Calculations with PET-MAD-S 1.6+D3(BJ) in UPET, made for one candidate at a time, are used to identify which of 16 crystals of space group R3 has an elastic constant C33 of 356.7 GPa, within 10.0 GPa.

For each candidate, the mean nearest-neighbour distance is known from earlier calculations and is given here.

| candidate | mean nearest-neighbour distance (Å) |
|---|---|
| Hf3Si3N8 | 1.796 |
| Ru4Si3Ge | 2.386 |
| InSbI6 | 2.941 |
| Li2TiMoO6 | 1.848 |
| NaLiHfMoO6 | 1.960 |
| Ru4Ge3C | 2.173 |
| Ru4Ge3Sn | 2.473 |
| BiSbI6 | 3.034 |
| Na2ZrMoO6 | 2.005 |
| NaLiZrMoO6 | 1.957 |
| SiBPN4 | 1.493 |
| Al2Ga3InP6 | 2.367 |
| ScSbI6 | 2.906 |
| SbAsI6 | 2.886 |
| Sn3Se4S2 | 2.638 |
| TiPbCl6 | 2.407 |

Guided by earlier results for crystals of space group R3, in which a larger mean nearest-neighbour distance mostly came with a lower elastic constant C33, the search picks its candidates accordingly. For the first candidate, BiSbI6, the elastic constant C33 comes out as 19.3 GPa. The value is below the target. Moving to a smaller mean nearest-neighbour distance, the search turns to Li2TiMoO6 (1.848 Å), which gives 225.0 GPa. This is too low, so a crystal with a smaller mean nearest-neighbour distance comes next: SiBPN4, whose mean nearest-neighbour distance is 1.493 Å. It gives 360.9 GPa. The result matches the target of 356.7 GPa within the tolerance, so this is the crystal that was looked for.